This search looks among 13 crystals of space group C2/m that contain nitrogen for a density of 6.11 g/cm³, within 0.20 g/cm³, calculating one candidate at a time with PBEsol in SIESTA.

Below, the known mean atomic mass is given for each candidate.

\begin{tabular}{lr}
\hline
candidate & mean atomic mass (u) \\
\hline
Ti4NbN5 & 35.44 \\
Ga2In3N5 & 55.39 \\
Sc2AlInN4 & 35.97 \\
Sc3Ga2N5 & 34.43 \\
Hf7NbN8 & 90.90 \\
Zr6CN5 & 52.45 \\
Y3Ga2N5 & 47.62 \\
Sc3InN4 & 38.21 \\
Y2ScGaN4 & 43.56 \\
Zr7NbN8 & 52.72 \\
Zr2CN & 52.12 \\
Hf3N4 & 84.50 \\
Ti7NbN8 & 33.75 \\
\hline
\end{tabular}

Guiding the choice here is a trend from earlier results for crystals of space group C2/m that contain nitrogen, in which a higher mean atomic mass mostly comes with a higher density.

First, Sc2AlInN4 is calculated, giving 5.46 g/cm³. Since the result is too low, Y2ScGaN4 is chosen for its higher mean atomic mass (43.56 u). It gives 5.74 g/cm³. Drawing a straight line through the last two results points to a mean atomic mass of about 53.59 u. Zr7NbN8, with 52.72 u, is nearest among those left and gives 7.48 g/cm³. From a linear estimate through the last two results, the target lies near a mean atomic mass of 45.51 u. The closest remaining candidate is Y3Ga2N5, at 47.62 u, giving 6.13 g/cm³. This matches the target of 6.11 g/cm³ within the tolerance, and after four runs the crystal sought has been found.